The aim is to find the pressure that brings the band gap of P3N5 (Imm2) to 3.373 eV within 0.007 eV, using r2SCAN calculations performed in VASP. The available runs are restricted to the settings 0, 4, 8 and 16 GPa.

The initial run is made at 0 GPa and gives 3.240 eV.
Because the initial run was made at the extreme setting and its value was too low, the search could continue in one direction only. At 8 GPa the value is 3.354 eV.
Since the last step did not go far enough, the setting is advanced to 16 GPa, which yields 3.373 eV.
This meets the target within the tolerance, and the search is concluded.